**SiGeO4 (Cmmm): the strain along [100] under uniaxial stress that gives a wanted band gap**

Using VASP and mBJ, we sought the strain along [100] under uniaxial stress at which the band gap of SiGeO4 (Cmmm) comes to 4.698 eV, with a tolerance of 0.008 eV. These calculations use structures relaxed with PBEsol. No setting other than -1.5, -0.75, 0, +0.75 and +1.5 % can be run.

A first calculation at 0 % yields 4.776 eV.

The value is too high. With only one point, the direction is unclear, so we try +0.75 %, which gives 4.734 eV.

From a straight line through the last two runs, the estimate is +1.39 %. The run at +1.5 %, nearest to it, gives 4.694 eV.

This lies close enough to the target of 4.698 eV, and the search is complete after three runs.